Which of 13 films that contain antimony has an electron affinity of 4.51 eV, within 0.04 eV? The electron affinity is calculated for one candidate at a time with r2SCAN in GPAW.

The table below lists the band gap of each candidate, as known from earlier calculations.

```
candidate         crystal structure    film  band gap (eV)
Al3SbAs2(11-20)                P3m1   8.3 Å          1.246
In3SbAs2(100)                 I-4m2   4.4 Å          1.345
CdSb(010)                      Pbca   4.1 Å          1.138
KSb2(010)                      C2/m   8.4 Å          0.448
Ga3Sb2As(100)                 I-4m2   6.3 Å          0.238
In3SbAsP(010)                    Cm   4.4 Å          1.769
GaAlSb2(010)                 Pmc2_1  15.0 Å          0.878
GaIn3Sb2As2(010)                 Cm  11.0 Å          0.780
Al3SbPN(010)                     Cm   7.3 Å          1.444
Al5GaSb6(010)                    Cm  13.2 Å          0.969
Al3BiSbAs(11-20)               P3m1   8.6 Å          1.006
GaIn2Sb3(100)                  Imm2   6.8 Å          0.414
Ga2InSb3(100)                 I-4m2   6.6 Å          0.248
```

Among films that contain antimony, a larger band gap has in earlier results mostly gone together with a smaller electron affinity. The search draws on this tendency.

We begin with In3SbAs2(100), which gives 3.70 eV. This is too low, so a crystal with a smaller band gap comes next. It is Ga2InSb3(100), with a band gap of 0.248 eV, and it gives 4.50 eV. This lies within the tolerance. This crystal is the one that was sought.